The density of crystals that contain yttrium and the search for a target value

The aim is to find which of 9 crystals that contain yttrium has a density of 3.69 g/cm³, within 0.20 g/cm³. The density is calculated for one candidate at a time, with PBEsol in the unnamed plane-wave code.

The table below gives the known mean atomic mass for every candidate.

```
candidate,structure,mean atomic mass (u)
YRu3Si2,P6/mmm,74.7
YN,P6_3/mmc,51.5
YB,rock salt,49.9
NaY,CsCl type,55.9
YPd3,Cu3Au type,102.0
YHg,CsCl type,144.7
Y2AsN,P4/mmm,66.7
YN,rock salt,51.5
YAl3,R-3m,42.5
```

Earlier results for crystals that contain yttrium point to a relation between mean atomic mass and density. A higher mean atomic mass mostly comes with a higher density. The search is guided by this relation.

The first candidate is YRu3Si2. Its density comes out as 7.89 g/cm³. The result is above the target. The next candidate, YAl3, has a lower mean atomic mass of 42.5 u and gives 3.71 g/cm³. The result meets the target of 3.69 g/cm³ within the tolerance. This crystal is the one sought, and the search ends after two runs.